## A screen of crystals that contain zirconium for a chosen Fermi velocity

Which of 9 crystals that contain zirconium has a Fermi velocity of 4.12 ×10⁵ m/s, within 0.20 ×10⁵ m/s? We calculate the Fermi velocity one candidate at a time with WC in Quantum ESPRESSO. All calculations start from structures relaxed earlier with r2SCAN. We already have the mean atomic mass for all candidates, as listed below.

| candidate | mean atomic mass (u) |
|---|---|
| ZrHf (WC type) | 135 |
| ZrTiN2 (P4/mmm) | 42 |
| ZrTiSi2 (Pmmm) | 49 |
| ZrTiN2 (R-3m) | 42 |
| ZrMoCN (R3m) | 53 |
| ZrWC2 (Pmm2) | 75 |
| MgZr (R-3m) | 58 |
| ZrS (NiAs type) | 62 |
| BaZrN2 (R-3m) | 64 |

In earlier results for crystals that contain zirconium, mean atomic mass and Fermi velocity mostly move in opposite directions: a higher mean atomic mass tends to mean a lower Fermi velocity. First up is ZrS. Its Fermi velocity is 3.72 ×10⁵ m/s. We need to go up, so we try a lower mean atomic mass: ZrMoCN at 53 u, which gives 4.89 ×10⁵ m/s. The last two results, joined by a straight line, call for a mean atomic mass of about 59 u. We take MgZr, the nearest remaining match at 58 u, and get 4.25 ×10⁵ m/s. This crystal is the one we were looking for, and the search stops here.